Calculations with vdW-DF-C09, run in SIESTA, can tell us at which thickness of a film with (10-10) faces the minimum direct gap of LiIO3 (P6_3) comes to 3.47 eV, within a tolerance of 0.05 eV. The atomic positions and cell shapes come from an earlier relaxation with PBEsol, a different method from the one used for the values themselves. It helps to keep in mind that the calculations cover just 4.7, 9.4, 14 and 18.7 Å, and nothing beyond these settings.

Starting at 9.4 Å, the calculation returns 3.74 eV. That is too high, and a single run does not show which way to move, so a second run is made at 4.7 Å. It gives 4.37 eV. The result went in the wrong direction, so the search switches to the other side, at 14 Å, which gives 3.47 eV. The value now falls within the accepted range around the target, so the search is complete after three runs.